Task: among 12 single layers that contain sulfur, identify one whose electron affinity is 4.42 eV to within 0.10 eV. The electron affinity is obtained with HSEsol calculations in VASP 6.6.1, one crystal at a time. The crystal structures had previously been relaxed with LDA. We begin with the band gap of each candidate, known from earlier calculations.

| candidate | band gap (eV) |
|---|---|
| Pb2SeS | 1.81 |
| NbReW2S8 | 2.34 |
| Cd2SeS | 1.18 |
| HfSnS4 | 1.04 |
| Sn2SeS | 1.50 |
| Ge2SeS | 1.51 |
| SbSBr | 0.93 |
| WMoS4 | 2.40 |
| WMoSe3S | 2.24 |
| GeS | 0.97 |
| BiSBr | 2.13 |
| ZrSnS4 | 1.01 |

Earlier results for single layers that contain sulfur show that those with a larger band gap mostly have a smaller electron affinity. This guides the choice. Starting with WMoSe3S, the calculated electron affinity is 3.53 eV. Since the value falls short of the target, we choose a smaller band gap: Pb2SeS (1.81 eV), which gives 2.85 eV. For Pb2SeS the value moved the wrong way, so the band gap is clearly not the only factor. The search carries on. Since the value falls short of the target, we choose a smaller band gap: ZrSnS4 (1.01 eV), which gives 6.12 eV. Linearly, the target corresponds to a band gap of about 1.43 eV. Among the remaining crystals, Sn2SeS, with 1.50 eV, is nearest. It gives 3.11 eV. From the last two results, a straight line places the target at about 1.29 eV in band gap. We take Cd2SeS (1.18 eV) and obtain 4.40 eV. That is close enough to the target, so this crystal is the answer.